## Finding the biaxial strain in the (0001) plane that gives ZnSe (wurtzite) the wanted mean nearest-neighbour distance

At which biaxial strain in the (0001) plane does the mean nearest-neighbour distance of ZnSe (wurtzite) reach 2.4256 Å, within 0.0008 Å? To answer this, we ran PET-OMAD-S+D3(BJ) calculations in UPET. We only have calculations at 0, +1, +2 and +3 %, so those are the settings to choose from.

Starting at 0 %, we get 2.4137 Å.

So far the result is too low. We know that stretching a crystal usually moves its atoms apart, so the search moves to +1 %. That run gives 2.4218 Å.

Right direction, too small a step. A run further along, at +2 %, comes out at 2.4258 Å.

This is close enough to the target of 2.4256 Å, and the search ends after three runs.